Target: a minimum direct gap of 3.1 eV, within 0.1 eV. Candidates: 9 crystals of two elements. Method: G0W0@HSE06 in VASP 6.6.1, one candidate per run. The geometries had been relaxed with HSE06 before the present calculations. The following table gives the mean atomic mass of each candidate, known before the search.

```
candidate	structure	mean atomic mass (u)
GeSe2	P4_12_12	76.86
ZnTe	P6_422	96.49
GeTe2	P4_12_12	109.28
GeS2	P4_12_12	45.58
GeO2	P4_12_12	34.88
ZnS	wurtzite	48.72
YN	rock salt	51.46
SnO2	rutile	50.24
Rb2O	antifluorite	62.31
```

The choice of the next candidate follows a trend from earlier results for crystals of two elements: where the mean atomic mass is higher, the minimum direct gap is mostly smaller.

The calculation for GeTe2 comes first and yields 1.9 eV.

The result falls short of the target. Next comes ZnTe, whose mean atomic mass is lower at 96.49 u. Result: 1.5 eV.

With ZnTe, the value moved away from the target instead of toward it. The mean atomic mass is only a rough guide. The search proceeds. Since the value is below the target, the search moves to a lower mean atomic mass. GeSe2, at 76.86 u, yields 3.0 eV.

This crystal is the one sought, and the search stops after three runs.